Runs with r2SCAN in VASP 6.6.1 are used to find the pressure at which the density of Sc2TiPbO6 (R32) equals 5.963 g/cm³ within 0.020 g/cm³. Calculations are available only at the following settings: 0, 3, 6 and 9 GPa.

A first calculation at 3 GPa yields 5.850 g/cm³. So far the result is too low. It is known that pressure raises the density. The search therefore continues with 6 GPa and obtains 5.976 g/cm³. That falls within the tolerance, which ends the search. It took two runs in total. Between the runs, an interpolation places 5.963 g/cm³ at about 5.69 GPa.